Using GPAW 26.7.0 with PBEsol+SOC, we calculate the minimum direct gap of 8 crystals that contain germanium, one at a time, looking for a value of 0.647 eV within 0.090 eV. Each crystal structure was first relaxed with r2SCAN, and the calculations were then performed on the relaxed structures.

We already know the mean atomic mass of all the candidates. The values are listed below.

| candidate | structure | mean atomic mass (u) |
|---|---|---|
| SiGe | zinc blende | 50.36 |
| Ge2TeSe | Cm | 87.96 |
| Si3Ge | P3m1 | 39.22 |
| BeGeN2 | I-42d | 27.41 |
| TaIrGe | half-Heusler | 148.60 |
| MgGeN2 | I-42d | 31.24 |
| Ge2Sn2Te3Se | Cm | 105.56 |
| SiGe | I-4m2 | 50.36 |

For crystals that contain germanium, previous calculations suggest that as the mean atomic mass rises, the minimum direct gap tends to fall. We choose the next candidate on that basis.

First, SiGe (I-4m2) is calculated, giving a minimum direct gap of 0.411 eV. This is too low, so the next candidate should have a lower mean atomic mass: Si3Ge, with 39.22 u. It gives 0.587 eV. The target of 0.647 eV is met within the tolerance, so this is the crystal we wanted.